This experiment searches 13 crystals of space group C2/m for a volume per atom of 24.5 Å³, allowing 0.6 Å³ either way. Each candidate is calculated separately with r2SCAN, using VASP 6.6.1. As a guide, the mean atomic mass of each candidate, already known, is listed in the following table.

| candidate | mean atomic mass (u) |
|---|---|
| Ti3Al2N5 | 26.8 |
| InAgSn2 | 115.0 |
| La2AlFeO6 | 45.7 |
| Li2CO3 | 12.3 |
| SiGe2SnO8 | 35.0 |
| ZrTi2SnS8 | 46.8 |
| Zn4Te2SeS | 78.5 |
| Ti7C2N5 | 30.7 |
| HfSnO4 | 60.2 |
| Al3Cu3Ir2 | 82.0 |
| Hf2Ta3C5 | 96.0 |
| Mg3Te2Se | 67.8 |
| Ti3SnO8 | 32.5 |

In earlier results for crystals of space group C2/m, those with a higher mean atomic mass mostly also had a larger volume per atom. This trend is used to decide which candidate to try next. The first run is for ZrTi2SnS8 and gives 21.9 Å³. The value is too low, so the search turns to a higher mean atomic mass: HfSnO4, at 60.2 u, gives 13.8 Å³. The rule of thumb fails for HfSnO4, whose result moved away from the target. The mean atomic mass is not all that counts, and further candidates are tried. Because the last result falls short of the target, InAgSn2 is taken next for its higher mean atomic mass of 115.0 u. Its result is 24.8 Å³. This meets the target: InAgSn2 gives 24.8 Å³. In all, three runs were needed.